For Ga2InP3 (P3m1), the density depends on the biaxial strain in the (11-20) plane. We look for the setting that gives 4.284 g/cm³, within 0.009 g/cm³, using GFN1-xTB in tblite. Runs can only be made at -3.6, -2.4, -1.2 and 0 %.

The search begins at 0 %, and this run gives 4.097 g/cm³. Here the result is too low. Since stretching a crystal usually lowers its density, we can tell where to look rather than guess. The next run uses -1.2 %, and it yields 4.159 g/cm³.

From the last two points, a straight line predicts the target at roughly -3.6 %. At -3.6 %, the nearest available setting, we get 4.279 g/cm³. That value is near enough to the target, so we stop after three runs.